For Zn5SeS4 (R3m), we seek the pressure giving a density of 4.48 g/cm³, with a tolerance of 0.02 g/cm³, from Stillinger-Weber calculations carried out in LAMMPS 22 Jul 2025. Calculations are available only at 0, 3, 6 and 12 GPa.

A first run at 0 GPa returns 4.34 g/cm³. The value so far is too low. Since pressure raises the density, the next run used 6 GPa, which gave 4.59 g/cm³.

The linear estimate from the last two runs places the target near 3.4 GPa. We run at 3 GPa, the closest available setting, and obtain 4.48 g/cm³. This value falls within the tolerance, and no further runs are needed.